This section looks for the pressure that gives CsKCr4As4 (C2/m) a change in volume per atom of -5.785 %, allowing a tolerance of 0.300 %. The calculations were carried out with PBE in VASP. It should be said that runs could only be carried out at 1, 2, 3 and 4 GPa, and no intermediate settings were considered.

A first run was made at 2 GPa, and the result is -3.562 %.

This is too high, and one run does not show which way to go, so a second run was made at 3 GPa. It gives -5.077 %.

The change was in the right direction but too small, so a run was made further along at 4 GPa, giving -6.462 %.

None of the available settings met the tolerance. The target, -5.785 %, lies between the results for 3 GPa and 4 GPa, two neighbouring settings, and 4 GPa comes closest with -6.462 %. Drawing a straight line between the two results gives an estimate of about 3.5 GPa for the target.

The runs are set out below in the order they were done.

```json
[
  {"pressure (GPa)": 2, "change in volume (%)": -3.562},
  {"pressure (GPa)": 3, "change in volume (%)": -5.077},
  {"pressure (GPa)": 4, "change in volume (%)": -6.462}
]
```